Let us ask at what biaxial strain in the (0001) plane the minimum direct gap of GaBS2 (P-6m2) equals 2.46 eV, allowing a tolerance of 0.03 eV. The answer comes from calculations with LDA, made in GPAW 26.7.0. Only a discrete set of settings can be examined here, namely -2.4, -1.2, 0, +1.2 and +2.4 %.

We begin at 0 % and obtain 2.24 eV. The value is too low. Since one run alone does not show which way to go, we make a second at +1.2 %, which gives 2.11 eV. The last two runs, joined by a straight line, point to roughly -2.0 %. At -2.4 %, the nearest available setting, the result is 2.48 eV. At -2.4 % we obtain 2.48 eV, which meets the target of 2.46 eV. The search took three runs.